## Determination of the biaxial strain in the (0001) plane that sets the mean nearest-neighbour distance of Ti3Pd3Si2Ge (P-62m)

Calculations with r2SCAN in GPAW 26.7.0 determine which biaxial strain in the (0001) plane brings the mean nearest-neighbour distance of Ti3Pd3Si2Ge (P-62m) to 2.46 Å, within 0.01 Å. For this search, runs are limited to -3.6, -2.4, -1.2 and 0 %.

The search starts at 0 %, which gives 2.52 Å. The current value is too high. Since stretching a crystal usually moves its atoms apart, the next run moves to -2.4 %, which gives 2.48 Å.

A straight line through the two latest results gives about -3.6 %. The nearest setting that can be used is -3.6 %. It gives 2.46 Å. The target is met at -3.6 %, with 2.46 Å, after three runs.